Biaxial strain in the (0001) plane as a means of setting the volume per atom of Hf4Al2CN (P-3m1)

The following runs, performed with PBE in Quantum ESPRESSO, seek the biaxial strain in the (0001) plane that brings the volume per atom of Hf4Al2CN (P-3m1) to 15.78 Å³, with a tolerance of 0.02 Å³. Calculations are available only at the following settings: -2.4, -1.6, -0.8 and 0 %.

The search begins at 0 %, where the result is 16.27 Å³. So far the result is too high. It is known that stretching a crystal usually gives it more volume. The search therefore moves to -1.6 %, which yields 15.96 Å³. The straight line defined by the last two runs meets the target at approximately -2.53 %. The next run is therefore made at -2.4 %, the nearest available setting, giving 15.78 Å³. With this result inside the tolerance, the search is complete after three runs.